**Finding the share of B replaced by C at which CrWB8 (C2/m) reaches a chosen lattice parameter c**

Using UPET 0.3.1 with PET-OMat-S, several runs were made to find the share of B replaced by C at which CrWB8 (C2/m) has a lattice parameter c of 7.4374 Å, allowing a difference of 0.0010 Å. Only a fixed set of settings is available for the runs, namely 0, 4.17, 6.25 and 12.5 %.

The first run, at 12.5 %, gives 7.4237 Å.
Since the first result was too low and it came from the setting at the very end of the range, the search had to move in the only direction left. This led to 4.17 %, which gave 7.4375 Å.
The result is within the tolerance, so the search is complete after two runs.
If the runs are interpolated, the setting for exactly 7.4374 Å comes out as about 4.23 %.